Finding the biaxial strain in the (001) plane that gives LiGa2AgS4 (I-42m) a target mean nearest-neighbour distance

For LiGa2AgS4 (I-42m), the biaxial strain in the (001) plane is varied until the mean nearest-neighbour distance reaches 2.3225 Å within 0.0010 Å. Each run is a PBEsol calculation in VASP. Results are available for -1.2, 0, +1.2 and +2.4 %, and nowhere in between.

First, at +1.2 %: 2.3361 Å. It is known that stretching a crystal usually moves its atoms apart. With the current value too high, the next setting is 0 %, and it gives 2.3291 Å. By a linear estimate from the last two runs, the target lies at about −1.1 %. Running at −1.2 %, the nearest available setting, gives 2.3222 Å. This is within the tolerance, so the search ends here.